Using r2SCAN in VASP 6.6.1, we searched for the pressure at which the density of ScTaGe2O6 (Fm-3m) equalled 6.078 g/cm³ within 0.007 g/cm³. Runs could be carried out only at 0, 1.5, 3 and 4.5 GPa, so the search was restricted to these settings.

The first run, at 0 GPa, gave 6.023 g/cm³. At this stage the value was too low. It is known that pressure raises the density. The search therefore continued with 1.5 GPa, and the result was 6.074 g/cm³. This was within the tolerance of the target, and the search ended after two runs.